The search varies the biaxial strain in the plane normal to [001] until the volume per atom of CsBr (CsCl type) matches 40.64 Å³ within 0.20 Å³, using PBE in the unnamed code. Runs are possible at -2.33, 0, +3.08 and +4.18 % only.

The initial setting is 0 %, and the result is 42.27 Å³. The value so far is too high. Since stretching a crystal usually gives it more volume, the search moves to -2.33 %, which gives 40.74 Å³. With this result inside the tolerance, the search concludes after two runs.